## Matching a wanted energy above the undeformed crystal in InN (wurtzite) by changing the isotropic strain

At what isotropic strain does InN (wurtzite) reach an energy above the undeformed crystal of 127 meV/atom, to within 10 meV/atom? I run PBE calculations in the unnamed code to answer that. Keep in mind that the setup allows -5.62, -4.52, -2.54, -1.99 and -1.1 % and nothing else.

My first run is at -1.1 %. It gives 7 meV/atom.

At this point the result is too low, and the energy rises as the crystal is deformed further. That points to -1.99 %, and the run there gives 23 meV/atom.

Since the last step goes the right way without getting there, I try -2.54 %, further on, and get 39 meV/atom.

The last step goes the right way but not far enough, so I move on to -4.52 %. It gives 133 meV/atom.

That result is close enough to 127 meV/atom, and the search ends after four runs.